For TiNbVN3 (P3m1), which biaxial strain in the (11-20) plane gives a strain normal to the plane of 0.4 % within 0.1 %? Calculations with PBE in VASP 6.6.1 answer this. The run grid is fixed at -1.6, -0.8, +0.8 and +1.6 %. Points between these settings cannot be run.

The first run is at -1.6 %. It gives 0.9 %.

The value so far is too high. Since a crystal that is stretched in a plane usually gets thinner across it, the next setting is +0.8 %. It gives -0.4 %.

A straight line through the last two runs reaches the target at about -0.68 %. The nearest available setting is -0.8 %. It gives 0.4 %.

The result is close enough to 0.4 %. The search ends here, after three runs.